I looked for one of 12 crystals of space group Fm-3m with a maximum zone-centre phonon frequency without LO shift of 185.70 cm⁻¹ within 20.00 cm⁻¹, calculating the candidates one by one with PET-MAD-S 1.6+D3(BJ) in UPET.

The mean atomic mass of every candidate is already known and is listed below.

```
candidate,mean atomic mass (u)
Rb2TaNbS6,64
V2CdO6,34
Cs2PdCl6,65
Ba2TaBiO6,76
Cs2PdBr6,95
Rb2PtI6,125
Na2TaNbS6,51
Cs2SnF6,55
Ba2YNbO6,55
Cs2PdI6,126
Cs2PdF6,54
Ba2SnPbO6,70
```

Within crystals of space group Fm-3m, earlier results point to a lower maximum zone-centre phonon frequency without LO shift for those with a higher mean atomic mass in most cases, so I used that as a guide.

1. For Ba2SnPbO6, the first candidate, the maximum zone-centre phonon frequency without LO shift came out as 730.87 cm⁻¹.
2. That is too high, so the next candidate had a higher mean atomic mass: Cs2PdI6, at 126 u. It gave 201.70 cm⁻¹.

This crystal fits the target, so no further candidates needed checking.